The Young's modulus of crystals that contain oxygen and the search for a wanted value

This section follows a search among 10 crystals that contain oxygen for a Young's modulus of 276.5 GPa, within 8.0 GPa, in which the candidates are calculated one at a time with LDA in VASP.

As a starting point, the following table lists the volume per atom for each candidate, as known from earlier calculations.

| candidate | volume per atom (Å³) |
|---|---|
| VWO4 (Cmmm) | 10.101 |
| CaCdSi2O6 (C2/c) | 11.804 |
| Mg3Zn2O5 (C2/m) | 9.181 |
| Si2CO6 (C2) | 10.052 |
| Zr2TeSO2 (P2_1) | 16.378 |
| ScInCu2O4 (P2/m) | 12.798 |
| CuScO2 (R-3m) | 12.231 |
| MgO (rock salt) | 9.011 |
| MgZnO2 (P-4m2) | 11.452 |
| Sc2ZnO4 (spinel) | 11.442 |

Earlier results for crystals that contain oxygen show that those with a larger volume per atom mostly have a lower Young's modulus. This guides the choice among the candidates. The first candidate is Si2CO6, whose Young's modulus comes out as 146.8 GPa. As the last result is too low, we move to MgO, whose volume per atom is smaller at 9.011 Å³, and obtain 326.1 GPa. The last two results, read as a straight line, place the target at a volume per atom of about 9.299 Å³. This points to Mg3Zn2O5, the nearest of the remaining candidates at 9.181 Å³, which gives 271.9 GPa. This is the crystal that was sought, and the search ends here.